## The biaxial strain in the (0001) plane at which BaSb2O6 (P-31m) reaches the band gap I was after

My question here is simple: what biaxial strain in the (0001) plane brings the band gap of BaSb2O6 (P-31m) to 4.95 eV, give or take 0.04 eV? To find out, I ran PBE0 calculations in the unnamed code. The structures themselves come from an earlier relaxation with PBE. The settings available to me were limited to -1.2, 0, +1.2 and +2.4 %.

I started at 0 % and got 5.22 eV.

The result is too high, and I do not yet know which way to turn. At +1.2 %, I get 4.96 eV. This is within the tolerance, so the search is over.